We want the mean nearest-neighbour distance of GaAlP2 (Pmn2_1) to come to 2.328 Å, within 0.002 Å, and ask which biaxial strain in the (001) plane achieves this. The answer comes from PET-OMAD-S+D3(BJ) calculations in UPET 0.3.1. We can carry out runs at -3, -1.5, 0, +1.5 and +3 % and at no other settings.

At 0 %, the starting point, the result is 2.338 Å. So far the value is too high. Physics gives a clear hint here: stretching a crystal usually moves its atoms apart. Following that hint, we move to −1.5 % and obtain 2.327 Å. This is within the tolerance, and the search ends here after two runs.